## Finding the strain along [010] under uniaxial stress that gives Ru2SiGe (P2_1) a chosen uniaxial stress

Using r2SCAN in the unnamed code, we search for the strain along [010] under uniaxial stress at which the uniaxial stress of Ru2SiGe (P2_1) equals 1.3 GPa, give or take 0.3 GPa. Calculations are available only at -1.5, -0.75, +0.75 and +1.5 %, so the answer has to be one of these settings.

A first calculation at −1.5 % yields −2.9 GPa.

With the value too low, the relevant fact is that more stretching needs more tensile stress. Accordingly the next run uses +0.75 %, giving 1.3 GPa.

We have thus reached 1.3 GPa within the tolerance, and the search finishes here.